The question was at which biaxial strain in the (001) plane the minimum direct gap of AlCuTe2 (I-42d) would be 1.18 eV, with a tolerance of 0.02 eV. It was answered by runs with BLYP in SIESTA 5.4.2. The geometries used here came from an earlier relaxation with HSE06. At no setting other than -3, -1.5, 0, +1.5 and +3 % was a run possible.

A first calculation at 0 % yielded 1.32 eV. The value lay above the target. Since a single run gave no direction, a second was made at +3 %, giving 1.14 eV. The runs at 0 % and +3 % enclosed the target. A run at +1.5 %, lying between them, gave 1.23 eV. No setting met the tolerance. The target of 1.18 eV fell between the results for the neighbouring settings +1.5 % and +3 %, yet both missed it. +3 % came closest, at 1.14 eV. Linear interpolation between the two placed the target at about +2.3 %.